## Search among crystals with the rock-salt structure for a target elastic constant C44

To identify a crystal with an elastic constant C44 of 172 GPa (tolerance 10 GPa) among 13 crystals with the rock-salt structure, candidates were calculated sequentially with WC in SIESTA 5.4.2.

Values of volume per atom for each candidate, from earlier calculations, are listed below.

```
candidate  volume per atom (Å³)
ScS                        17.1
CdS                        19.6
NbC                        11.1
AlN                         8.4
GaN                         9.6
PbS                        26.1
NbN                        10.6
TiC                        10.0
ZrC                        12.8
LiH                         8.0
CdO                        13.0
CsH                        30.7
BN                          5.4
```

Among crystals with the rock-salt structure, a larger volume per atom has mostly been found together with a lower elastic constant C44 in earlier results. This trend is used to select candidates. The search starts with ZrC, which gives 158 GPa. Too low. Moving to a smaller volume per atom, the next run is NbC (volume per atom 11.1 Å³), with a result of 172 GPa. This crystal is the one sought, and the search ends.